Which of 14 crystals that contain titanium has an electronic permittivity of 4.37, within 0.30? To find out, we calculate the electronic permittivity for one candidate after another with PBEsol in VASP. From previous calculations we already know the band gap of each candidate. These values are listed here.

| candidate | band gap (eV) |
|---|---|
| Ti2CN4 (P-3m1) | 0.90 |
| Mg4TiSiO8 (P3m1) | 4.52 |
| HfTiGe2O6 (Amm2) | 2.42 |
| BaTi2PbO6 (R3m) | 2.28 |
| TiC2O6 (C2) | 3.28 |
| ZrTiSi2O8 (Pm) | 4.20 |
| MgTiO3 (C2/m) | 2.78 |
| TiZnN2 (I-42d) | 1.63 |
| HfTiPb2O6 (Imm2) | 2.31 |
| Ti2N2O (Cmc2_1) | 2.10 |
| MgTiO3 (P4mm) | 2.83 |
| TiSiSn2O8 (Cmm2) | 1.93 |
| TiSi2SnO8 (I-4m2) | 2.79 |
| TiPdGe (half-Heusler) | 0.70 |

To pick candidates, we rely on what earlier results for crystals that contain titanium show: those with a larger band gap mostly have a lower electronic permittivity. Starting with TiSiSn2O8, the electronic permittivity is 5.01. Because the result is too high, we choose Ti2N2O next, whose band gap of 2.10 eV is larger. Its value is 6.03. The value for Ti2N2O moved against the expected direction, so the band gap is not all that counts here. We proceed with the remaining candidates. Because the result is too high, we choose HfTiGe2O6 next, whose band gap of 2.42 eV is larger. Its value is 6.03. The target lies below this value. The next crystal should have a larger band gap, and MgTiO3 (C2/m), at 2.78 eV, is chosen. Its result is 4.55. This crystal meets the tolerance, and the search closes after four runs.